### Finding the pressure that gives PdMoTe4 (P-3m1) the wanted change in volume per atom

The question was at which pressure the change in volume per atom of PdMoTe4 (P-3m1) comes to -2.791 %, within 0.100 %. I answered it by calculations with rev-vdW-DF2 in VASP. Please keep in mind that the runs are restricted to 0.5, 1, 1.5 and 2 GPa.

I began at 0.5 GPa, which gave -1.043 %. With the extreme setting of the first run giving too high a result, every remaining candidate lay on a single side of it. Of these, 1.5 GPa was tried next, and the calculation returned -2.816 %. With this result the target is met within the tolerance, after two runs.